**Search among crystals of space group P3m1 for a given band gap**

We search 13 crystals of space group P3m1 for a band gap of 3.53 eV, within 0.10 eV. One candidate is calculated at a time, with rSCAN in GPAW. Before these calculations, all structures had been relaxed with PBE.

The mean atomic mass is already known for each candidate:

```
candidate   mean atomic mass (u)
In3SbAsP                   95.35
GaSbN2                     54.87
Ga3AlAs4                   66.98
Ga2SbAs                    84.03
RuW3N4                     88.58
Ga3AlN4                    36.52
ScAlN2                     24.99
Al2Ga3InN6                 38.50
AlInAsP                    61.92
HfGe3Sn4                  108.90
MgCdTe2                    97.98
Al2AsP                     39.96
Al5InAs3N3                 43.04
```

The choice follows a trend seen in earlier results for crystals of space group P3m1. When the mean atomic mass is higher, the band gap is mostly smaller.

The search begins with AlInAsP, which gives 1.09 eV. The result is below the target. Next is ScAlN2, whose mean atomic mass is lower, at 24.99 u. It gives 3.56 eV. The search is complete. This is the crystal it was looking for.